Using the unnamed code with r2SCAN, we search for the biaxial strain in the (0001) plane at which GaN (wurtzite) reaches a density of 5.941 g/cm³, within 0.020 g/cm³. Calculations are available only at the following settings: -2, -1, 0, +1 and +2 %.

The search begins at 0 %, where the result is 6.114 g/cm³.
The value so far is too high. Since stretching a crystal usually lowers its density, the next setting should lie on the side this indicates, so we try +1 %. It gives 6.022 g/cm³.
Taking the last two runs and joining them with a straight line, we expect the target at roughly +1.9 %. The closest available setting, +2 %, gives 5.932 g/cm³.
The search therefore ends after three runs, since the result is within the tolerance.